Target: lattice parameter a of AlGa2N3 (Imm2) equal to 3.15 Å, tolerance 0.01 Å. Variable: share of Ga replaced by Sn. Method: PBEsol. Program: the unnamed code. Runs are available only at the following settings: 0, 5.56, 10 and 25 %.

Run 1, at 10 %: 3.18 Å. This is above the target. One run does not show in which direction to move, so a second run is made at 5.56 %. It gives 3.17 Å. The last step went in the right direction but not far enough. The next run is at 0 %, further on, and gives 3.15 Å. The tolerance is met. No further runs are made.

All runs described above are listed below in order of execution.

| share replaced (%) | a (Å) |
|---|---|
| 10 | 3.18 |
| 5.56 | 3.17 |
| 0 | 3.15 |